Target: lattice parameter c of Si2Sn (Cm) equal to 8.42 Å within 0.01 Å, varying share of Si replaced by Ge. Method PBEsol, code GPAW. The setting can only take the values 0, 12.5, 62.5, 75 and 100 %.

First run, at 75 %: 8.40 Å. Too low. With a single point the direction is unknown, so a second run at 100 %: 8.46 Å. The search ends without a setting inside the tolerance. 8.42 Å lies between the results of the neighbouring settings 75 % and 100 %. Of the two, 75 % is closer, with 8.40 Å. Drawing a straight line between both results gives about 83 % at the target.